A target mean nearest-neighbour distance for VSn2Se6 (single layer): search over the biaxial strain in its plane

The mean nearest-neighbour distance of VSn2Se6 (single layer) is to be brought to 2.6459 Å, within 0.0010 Å. The required biaxial strain in its plane is found by runs with MACE-MPA-0, done in MACE 0.3.16. Calculations can be carried out at 0, +0.75, +1.5 and +3 %, and at no other settings.

A first run at 0 % gives 2.6237 Å.
+1.5 % is chosen next. The reason is that the current value is too low and stretching a crystal usually moves its atoms apart. The run at +1.5 % gives 2.6347 Å.
The target is placed at about +3.03 % by a straight line through the last two runs. The run at +3 %, the nearest setting, gives 2.6456 Å.
The run at +3 % gives 2.6456 Å. The target is met. The search took three runs.